The aim is to find the pressure at which MoTeS (R3m) has a mean nearest-neighbour distance of 2.5114 Å, within 0.0009 Å. The mean nearest-neighbour distance is calculated with PBE+D3(BJ) in GPAW. Calculations are available only at 0, 1, 2 and 4 GPa.

At 0 GPa, the first run yields 2.5134 Å. It is known that pressure usually brings the atoms closer together. With the value so far too high, the search moves to 2 GPa, which yields 2.5047 Å. Since the results at 0 GPa and 2 GPa bracket the target, a run at 1 GPa follows. It gives 2.5090 Å. Between the adjacent settings 0 GPa and 1 GPa the result crosses 2.5114 Å, but neither run is within the tolerance. Of the two, 0 GPa comes closest with 2.5134 Å. Interpolating linearly, the target would be reached near 0.5 GPa.